At which pressure does the mean nearest-neighbour distance of Zn3Cd2Te4Se (R3m) reach 2.622 Å, within 0.002 Å? Calculations with PBEsol in VASP should answer this. The choice is limited to 0, 0.5, 1, 1.5 and 2 GPa. Settings in between can't be run.

The first run, at 1.5 GPa, gives 2.606 Å. So far the result is too low. We know that pressure usually brings the atoms closer together. That points to 0.5 GPa, which gives 2.623 Å. Good enough. The search is finished. If exactly 2.622 Å is wanted, interpolation between runs points to about 0.559 GPa.